Which of the 8 crystals of four elements reaches an effective hole mass of 0.767 mₑ, within 0.040 mₑ? We answer this by calculating candidates one at a time with PBEsol in VASP 6.6.1.

Earlier calculations already give the minimum direct gap for every candidate. These values are collected here.

```json
[
  {"candidate": "TaVP2O10", "structure": "Amm2", "minimum direct gap (eV)": 1.93},
  {"candidate": "SrTi3Pb2O9", "structure": "Amm2", "minimum direct gap (eV)": 2.31},
  {"candidate": "TaAlPb2O6", "structure": "P4/mmm", "minimum direct gap (eV)": 1.41},
  {"candidate": "Zn2Cd2TeSe3", "structure": "P3m1", "minimum direct gap (eV)": 0.45},
  {"candidate": "Ba3Ta2SnO9", "structure": "P-3m1", "minimum direct gap (eV)": 1.46},
  {"candidate": "Al3Ga2In2Sb7", "structure": "I-4m2", "minimum direct gap (eV)": 0.40},
  {"candidate": "KLiCu2Te2", "structure": "P-3m1", "minimum direct gap (eV)": 0.84},
  {"candidate": "CdPbS2O6", "structure": "Pm", "minimum direct gap (eV)": 3.19}
]
```

Earlier results for crystals of four elements show that those with a larger minimum direct gap mostly have a larger effective hole mass. We use this to guide the choice of candidates. The search begins with Zn2Cd2TeSe3, with an effective hole mass of 0.191 mₑ. The target lies higher, so we went to a crystal with a larger minimum direct gap: Ba3Ta2SnO9, at 1.46 eV, which gives 0.500 mₑ. Drawing a straight line through the last two results, we expect the target at a minimum direct gap of roughly 2.33 eV. SrTi3Pb2O9, with 2.31 eV, is the nearest remaining candidate and gives 0.701 mₑ. The result is below the target, which points to a crystal with a larger minimum direct gap. Next is CdPbS2O6 (3.19 eV), giving 1.587 mₑ. The search has ended without a match. Taken together, the results so far and the rule that guided the search place the wanted crystal at minimum direct gap between 2.31 eV and 3.19 eV, but none of the untried candidates falls in that range. The nearest result came from SrTi3Pb2O9, at 0.701 mₑ.